# Looking through crystals of space group P2/m for a set formation energy

Here are 15 crystals of space group P2/m. We want one whose formation energy comes to −1.665 eV/atom, within 0.090 eV/atom. Candidates are calculated one after another with MACE-MPA-0+D3(BJ) in MACE.

Previous work has computed the volume per atom for each candidate. The table collects these values.

```
candidate,volume per atom (Å³)
GaCuI4,30.3
MgZnCl4,21.9
WMoTeSe3,21.7
YAgH4O4,10.6
ZrSi2GeO8,9.5
PtSnS4,20.5
NaCu7O4,13.4
Cu7AuO4,13.2
CdPbI4,38.5
MgZnI4,32.5
Mg4ZrSnO8,11.5
HfSi2GeO8,9.3
Sc2AlInN4,10.8
Y2ScInN4,13.1
InAgI2Br2,31.5
```

For crystals of space group P2/m, the volume per atom and the formation energy tend to rise together. Earlier results show that a larger volume per atom mostly means a higher formation energy. The search follows that hint.

First up is Y2ScInN4, with a result of −1.412 eV/atom.

That is too high, so the next candidate should have a smaller volume per atom. The choice is YAgH4O4, whose volume per atom is 10.6 Å³. It gives −1.623 eV/atom.

It lies within the tolerance, so this is the crystal that was sought. The search took two runs.